For SnPbTe2 (P4/mmm) we set out to find the strain along [001] under uniaxial stress at which its volume per atom reaches 33.905 Å³, within 0.040 Å³, by calculation with vdW-DF-cx in SIESTA. The calculations could only be carried out at 0, +0.8, +1.6 and +2.4 %, so the answer has to be read from these settings.

The search opened with a run at 0 %, which gave 33.405 Å³. Since stretching a crystal usually gives it more volume, and the value found so far was too low, the search shifted to +1.6 %, where the result was 33.928 Å³. That is close enough to the target of 33.905 Å³, and no further runs were needed. Exactly 33.905 Å³ would, on interpolating between the runs, be reached at about +1.530 %.